## Pb2TeSe (P4/mmm): share of Pb replaced by Sn required for a given lattice parameter c

Objective: a lattice parameter c of 6.281 Å ± 0.008 Å for Pb2TeSe (P4/mmm), reached by adjusting the share of Pb replaced by Sn. Method: PET-MAD-S 1.6, run in UPET. Calculations are restricted to the settings 0, 25, 50, 75 and 100 %.

The initial calculation is made at 100 % and returns 6.230 Å. Setting 75 % was chosen next. The first run, at the end of the available range, had given a value below the target, which leaves only settings on one side. The run with 75 % gives 6.255 Å.

The last two runs, joined by a straight line, point to roughly 49 %. Run at 50 %: 6.280 Å. This agrees with the target within tolerance, which ends the search.

The following table records each of the runs above in the sequence in which they were made.

| share replaced (%) | c (Å) |
|---|---|
| 100 | 6.230 |
| 75 | 6.255 |
| 50 | 6.280 |